We look for the biaxial strain in its plane that gives Sn4TeSe3 (single layer) a band gap of 0.69 eV, within 0.01 eV, using PBEsol calculations in GPAW. For this exercise, the available settings are limited to 0, +0.75, +1.5 and +2.25 %.

The search begins at 0 %, which gives 0.54 eV.

Since the starting setting was an extreme one and its result came out too low, the search can only move in one direction. Trying +0.75 % gives 0.61 eV.

A straight line through the last two runs reaches the target at about +1.61 %. The nearest available setting is +1.5 %, which gives 0.69 eV.

That is close enough to 0.69 eV to lie within the tolerance, so the search stops after three runs.